Going through films that contain cadmium for one with the wanted electron affinity

Looking for an electron affinity of 3.579 eV within 0.040 eV among 10 films that contain cadmium, calculating one candidate at a time with r2SCAN in GPAW. Earlier calculations give the band gap for all candidates, collected in this table.

```
candidate        crystal structure   film  band gap (eV)
Cd2PI(11-20)                  P3m1  4.3 Å          2.537
Cd3TeSe2(110)               Cmc2_1  4.3 Å          2.548
CdHgS2(100)                 Pca2_1  7.2 Å          1.673
BaCd2As2(10-11)              P-3m1  6.9 Å          0.828
ZnCdO2(11-20)                 P3m1  5.1 Å          1.385
MgCdTe2(11-20)                 R3m  6.9 Å          2.336
CdTe(10-10)               wurtzite  7.9 Å          1.788
CdS(10-10)                wurtzite  3.6 Å          2.356
MgCdS2(11-20)                  R3m  8.1 Å          2.883
CdGeAs2(110)                 I-42d  8.4 Å          0.811
```

Earlier work on films that contain cadmium suggests a rule of thumb: where the band gap is larger, the electron affinity is mostly smaller. We follow it here.

Run 1 is Cd3TeSe2(110), and the electron affinity comes out as 3.487 eV.

That falls short. Trying a smaller band gap with CdS(10-10) (2.356 eV) gives 3.596 eV.

That settles it: this is the crystal we were looking for.